Among 12 crystals that contain lithium, the aim was to find one with a minimum direct gap of 1.152 eV, within 0.100 eV. Each candidate was calculated separately with r2SCAN in VASP. From earlier calculations, the formation energy of every candidate was already known. These values are listed below.

\begin{tabular}{lrr}
\hline
candidate & structure & formation energy (eV/atom) \\
\hline
LiAuH2S2 & Pm & -0.3908 \\
LiGaSe2 & I-42d & -1.0675 \\
Li2ZnSnS4 & Pc & -1.0698 \\
NaLi2LaP2 & P-3m1 & -1.1072 \\
BaLi2O2 & I4\_1/amd & -2.1509 \\
Li3VO4 & I-42m & -2.5890 \\
LiScO2 & P4\_12\_12 & -3.1068 \\
LiTiSnBiO6 & R3 & -2.2010 \\
Sr2LiAuO4 & P4/mmm & -2.1213 \\
LiNbS3 & R3c & -1.1200 \\
CaLiSb & P4/nmm & -1.0776 \\
Li3AlGa2Se3S3 & Cm & -1.0584 \\
\hline
\end{tabular}

The choice was guided by earlier results for crystals that contain lithium, in which a higher formation energy was mostly found together with a smaller minimum direct gap.

1. First, Li3AlGa2Se3S3 was calculated, giving a minimum direct gap of 1.537 eV.
2. Since the result was above the target, I moved to a higher formation energy and took LiAuH2S2 (−0.3908 eV/atom). This gave 1.067 eV.

Since this was close enough to 1.152 eV, this crystal was the one looked for and the search ended after two runs.